## Longitudinal speed of sound across crystals that contain antimony: searching for a target value

Out of 11 crystals that contain antimony, the goal is one with a longitudinal speed of sound of 5.50 km/s, within 0.09 km/s. Candidates are calculated one after another with PBE in CP2K 2026.2. The volume per atom of every candidate is available from previous calculations, listed below.

```
candidate,volume per atom (Å³)
TaFeSb (half-Heusler),17.7
TiCoSb (half-Heusler),17.2
AgSbS2 (R3m),24.5
AlTlSb2 (P-4m2),34.6
PbBiSbO6 (P312),16.3
B3BiSbAs (P3m1),17.9
AlIn3Sb2P2 (R3m),29.9
Al4SbAs2P (I-42m),24.4
B2SbAs (P-4m2),16.2
Al4SbAs3 (P-43m),25.2
Al6SbAs3P2 (P31m),23.6
```

For crystals that contain antimony, previous results suggest that the volume per atom and the longitudinal speed of sound tend to move in opposite directions. So a candidate with a larger volume per atom is likely to have a lower longitudinal speed of sound.

Starting with TiCoSb, the result is 5.68 km/s.

Too high. A larger volume per atom should help, so B3BiSbAs is next, with a volume per atom of 17.9 Å³, and it gives 5.47 km/s.

So this crystal is the one, found after two runs.